Calculations with GPAW 26.7.0, using PBE, are employed to determine the pressure at which the volume per atom of KGeAsCl2 (P-6m2) equals 30.117 Å³ to within 0.200 Å³. Calculations are, however, available only at 0, 1.5, 3 and 4.5 GPa, so the answer must be drawn from these settings alone.

The calculation at 3 GPa returns 27.354 Å³. Because pressure lowers the volume per atom, a value that is too low indicates which side of the range to explore. The next run, at 1.5 GPa, yields 28.516 Å³. A straight line through the last two runs reaches the target at about −0.6 GPa. The nearest available setting is 0 GPa, which gives 30.081 Å³. The target of 30.117 Å³ is thereby met to within the tolerance, and the search stops here.